We search among 11 crystals of space group I-4m2 for a crystal with a longitudinal speed of sound of 3.845 km/s, within 0.200 km/s. We calculate the longitudinal speed of sound for one candidate at a time with SevenNet-l3i5 in SevenNet. The candidates and their known mean atomic mass are as follows.

```
candidate  mean atomic mass (u)
Zn5Te4Se                  91.63
ZrHf2TiN4                 69.01
MgZn2Se3                  65.33
ScTaSi2O8                 34.17
Hf2SiSnO8                 52.65
LaTaGe2O8                 49.43
LaTi2TaO8                 45.30
VInSi2O8                  29.16
TiSi2SnO8                 29.23
HfGeO4                    52.52
YTaSi2O8                  37.83
```

The choice of candidates follows a trend seen in earlier results for crystals of space group I-4m2. In these, a higher mean atomic mass usually comes with a lower longitudinal speed of sound. Our first calculation, for LaTaGe2O8, gives 6.158 km/s. To bring the value down, we move to ZrHf2TiN4, which has a higher mean atomic mass (69.01 u). Its result is 6.535 km/s. ZrHf2TiN4 departs from the expected trend and moves the value away from the target. Other factors than the mean atomic mass play a role, and the search continues. Since the result is too high, the next candidate has a higher mean atomic mass. Zn5Te4Se (91.63 u) gives 3.726 km/s. This makes it the crystal sought, and the search stops here.